You want to know what biaxial strain in the (001) plane brings the maximum atomic spin moment of CrRh3 (Cu3Au type) to 1.63 μB, give or take 0.01 μB. I find out with PBEsol in VASP. I can run the calculations at -2, -1, 0, +1 and +2 % and at no other settings.

My first run is at +2 %. It gives 1.77 μB.

The first run was made at an extreme of the available settings, and the value obtained was too high. Only the settings on one side therefore remain, and +1 % is taken next. It gives 1.72 μB.

From the last two runs, a linear estimate gives about −0.8 %. The nearest available setting is −1 %, and there I get 1.63 μB.

That result is close enough to 1.63 μB, and the search ends after three runs.